# A search over crystals that contain germanium for a chosen value of bulk modulus

To find a bulk modulus of 195.6 GPa, within 6.0 GPa, among 13 crystals that contain germanium, we calculate the bulk modulus of single candidates in turn, with PET-OMat-S in UPET 0.3.1. We start from values of volume per atom that were already calculated for every candidate:

\begin{tabular}{lr}
\hline
candidate & volume per atom (Å³) \\
\hline
LaAlAu3Ge (P2/m) & 20.6 \\
Ge7C (Cm) & 20.5 \\
ZrSiGe4N8 (C2/m) & 10.6 \\
Zn2Ge2Te3Se (P4/mmm) & 24.6 \\
Si4Ge7Pb3 (Cm) & 26.2 \\
Si7Ge4Sn3 (Cm) & 24.3 \\
ZrPtGe (half-Heusler) & 19.9 \\
Ru6SiGe (P4/mmm) & 13.9 \\
NbWSi2Ge2 (Cmmm) & 15.1 \\
Ti4SiGe (P-6m2) & 15.5 \\
Co8Si7Ge (Pm) & 11.9 \\
Ge2SnN4 (R3m) & 11.4 \\
Ti3Co3SiGe2 (P-62m) & 13.5 \\
\hline
\end{tabular}

Earlier results for crystals that contain germanium show that those with a larger volume per atom mostly have a lower bulk modulus. We use this to guide the choice.

1. We begin with Si7Ge4Sn3, for which the calculation gives 62.2 GPa.
2. The value lies below the target. Moving to a smaller volume per atom, we calculate Ti3Co3SiGe2, whose volume per atom is 13.5 Å³, and get 168.2 GPa.
3. The last two results, joined by a straight line, reach the target at a volume per atom of roughly 10.7 Å³. ZrSiGe4N8, with 10.6 Å³, is the nearest candidate left, and its result is 194.6 GPa.

This value is within the tolerance, so this crystal is the one we wanted.